**Finding the right share of Fe replaced by Ni for a chosen formation energy in Fe3OsB4 (Pm)**

We want the share of Fe replaced by Ni at which Fe3OsB4 (Pm) has a formation energy of -0.1868 eV/atom, to within 0.0030 eV/atom, and we find it with PET-OMat-S calculations in UPET 0.3.1. Runs are possible at 0, 33.3, 66.7 and 100 %, and at no other settings.

At 0 %, the first calculation comes out at -0.2436 eV/atom. The opening run sat at one end of the range of settings, and its value was too low. With only one direction left to explore, we move to 66.7 %, which produces -0.1994 eV/atom.

The linear estimate from the last two runs is about 86 %. The nearest setting to that is 100 %, and the run there gives -0.1867 eV/atom. This is close enough to the target of -0.1868 eV/atom, and the search stops.